Here the task is to find, among 9 crystals of space group Cm, a crystal with a transverse speed of sound of 2.2 km/s, within 0.1 km/s. The transverse speed of sound is calculated in MACE with MACE-MPA-0, candidate by candidate. The table below lists the volume per atom of each candidate, taken from calculations made earlier.

```
candidate,volume per atom (Å³)
SiGe2C3,12.1
GaB5Sb2As4,16.8
GeSnS2,23.2
MgZn2CuO4,12.2
AlIn2As2P,26.3
B6Sb5As,17.8
Si7Ge8Sn,22.5
NbAl2SbO8,12.2
Cu2HgSiTe3Se,27.7
```

Earlier results for crystals of space group Cm show that those with a larger volume per atom mostly have a lower transverse speed of sound. This relation guides the choice among the candidates.

The first candidate is B6Sb5As, whose transverse speed of sound comes out as 3.1 km/s.

Too high a result calls for a larger volume per atom. The choice falls on GeSnS2, whose volume per atom is 23.2 Å³, and it gives 1.8 km/s.

The last two results, joined by a straight line, point to a volume per atom of about 21.5 Å³. The next candidate is Si7Ge8Sn, whose volume per atom of 22.5 Å³ comes closest, and it gives 3.0 km/s.

Taken together, the results and the rule that guided the search place the wanted crystal at a volume per atom between 22.5 Å³ and 23.2 Å³. None of the candidates not yet computed falls in this interval, so the search ends without a match. The closest result is that of GeSnS2, at 1.8 km/s.